## Al2InSbAs2 (Imm2): solving for the strain along [001] under uniaxial stress at a given band gap

We want the strain along [001] under uniaxial stress at which Al2InSbAs2 (Imm2) has a band gap of 0.30 eV, to within 0.01 eV. The runs use LDA in GPAW. Before these calculations, the structures had been relaxed with r2SCAN. The available settings are -3, -2, -1 and 0 %. There are no runs at any other setting.

First run, at −2 %: 0.38 eV. That is too high, and one run does not tell us which way to go. So a second run at −1 %: it gives 0.34 eV. On a straight line through the last two results, the target sits at about 0.0 %. At 0 %, the nearest setting, we get 0.30 eV. Inside the tolerance. The search finishes after three runs.